## A search over biaxial strain in the (111) plane for a given maximum zone-centre phonon frequency without LO shift in SrTiO3 (cubic perovskite)

The aim here is a maximum zone-centre phonon frequency without LO shift of 493.8 cm⁻¹ for SrTiO3 (cubic perovskite), accurate to 2.0 cm⁻¹, and the setting to vary is the biaxial strain in the (111) plane. All runs use PBE in Quantum ESPRESSO. The calculations are limited to a fixed set of settings, namely -1, 0, +1 and +2 %, and no values in between are available.

The first calculation is done at 0 %. It gives 510.1 cm⁻¹. The result lies above the target, and one run alone does not tell us the direction. At -1 % we get 532.7 cm⁻¹.

A linear estimate from the last two runs puts the target at roughly +0.7 %. The nearest setting is +1 %, which gives 502.1 cm⁻¹. Treating the last two runs as lying on a straight line, the target falls at about +1.5 %. At +2 %, the nearest available setting, we find 494.2 cm⁻¹. With this the target of 493.8 cm⁻¹ is reached within the tolerance, and the search ends after four runs.

The table below lists every run described above, in the order in which they were made.

| strain (%) | max. phonon at Γ, no LO shift (cm⁻¹) |
|---|---|
| 0 | 510.1 |
| -1 | 532.7 |
| 1 | 502.1 |
| 2 | 494.2 |